In this exercise, the pressure is varied until the lattice parameter c of AlInAsP (Pmm2) equals 5.762 Å within 0.002 Å. The values are calculated with SCAN using GPAW. Only the settings 0, 0.5, 1 and 1.5 GPa may be used for runs. Intermediate values are not accessible.

The calculation at 0 GPa, our starting point, gives 5.775 Å. Because pressure usually shortens the lattice parameters, a result that is too high tells us on which side of the current setting to look. The next run uses 0.5 GPa and yields 5.761 Å. The result therefore meets the target within the tolerance. In total, two runs were needed. By interpolation between the runs, a value of precisely 5.762 Å would be expected at about 0.464 GPa.